# Comparing crystals that contain hafnium against a target density

This brief searches 12 crystals that contain hafnium for one whose density is 7.67 g/cm³, to within 0.20 g/cm³. Each candidate is calculated in turn with AM05, using SIESTA. Each candidate is listed here with its mean atomic mass, which needs no new calculation.

| candidate | structure | mean atomic mass (u) |
|---|---|---|
| Zr3Hf2TaN6 | P3m1 | 75 |
| HfO2 | rutile | 70 |
| Hf5TiN6 | P4/mmm | 85 |
| ZrHf4N5 | R-3m | 88 |
| ZrHf3N4 | Pmmm | 85 |
| Sr2HfPbO6 | I4/m | 66 |
| HfSi2GeO8 | Cmm2 | 36 |
| SrHfO3 | cubic perovskite | 63 |
| HfO2 | P4_2/nmc | 70 |
| Hf4CN | I-4m2 | 123 |
| HfPdSi | Pnma | 104 |
| HfRu2Sn | Heusler | 125 |

Earlier results indicate that, for crystals that contain hafnium, the density is mostly higher where the mean atomic mass is higher. The choice of candidates follows this pattern.

The search begins with HfO2 (P4_2/nmc). Its density is 10.65 g/cm³. To bring the value down, the search moves to a lower mean atomic mass. With 36 u, HfSi2GeO8 is chosen, and it gives 6.36 g/cm³. This is too low, so a crystal with a higher mean atomic mass is tried next: SrHfO3, whose mean atomic mass is 63 u. It gives 7.52 g/cm³. That matches the target of 7.67 g/cm³, so this is the crystal that was sought.